**Search among films with (001) faces for a target ionisation energy**

This report covers a search among 8 films with (001) faces for an ionisation energy of 5.48 eV within 0.10 eV. Each candidate is calculated separately with PBE in VASP 6.6.1. The candidates and their mean nearest-neighbour distances, as obtained in earlier calculations, are listed here.

```
candidate     crystal structure                    film  mean nearest-neighbour distance (Å)
Si2SeO3(001)                  –  7 Å, Se at the surface                               1.7013
SiO2(001)              P4_32_12                   5.3 Å                               1.5773
Si3GeO8(001)               Immm                   9.2 Å                               1.7659
Mg4ZnO5(001)               Immm                  22.6 Å                               2.0936
Ba2TiO4(001)             I4/mmm                  13.5 Å                               2.2210
MgTi2O5(001)               Cmcm                  10.1 Å                               1.8534
MgO(001)              rock salt                  17.0 Å                               2.1188
TiO2(001)              I4_1/amd                   9.7 Å                               1.9470
```

Among films with (001) faces, a larger mean nearest-neighbour distance has mostly gone with a lower ionisation energy in earlier results, and the search uses this to choose the next candidate. Ba2TiO4(001) is calculated first and gives 3.20 eV. Below target. The next candidate, Si3GeO8(001), has a smaller mean nearest-neighbour distance of 1.7659 Å and returns 7.48 eV. The last two results, joined by a straight line, point to a mean nearest-neighbour distance of roughly 1.9786 Å. Next: TiO2(001) (1.9470 Å), result 6.24 eV. A straight line through the two latest points meets the target near a mean nearest-neighbour distance of 2.0580 Å, so Mg4ZnO5(001) (2.0936 Å) is chosen. Result: 4.63 eV. Search stopped. Judging by the results and the rule that guided the search, the mean nearest-neighbour distance of the wanted crystal should lie between 1.9470 Å and 2.0936 Å. None of the candidates left untried has a mean nearest-neighbour distance in that range. The closest result came from TiO2(001), at 6.24 eV. In total, four runs were made.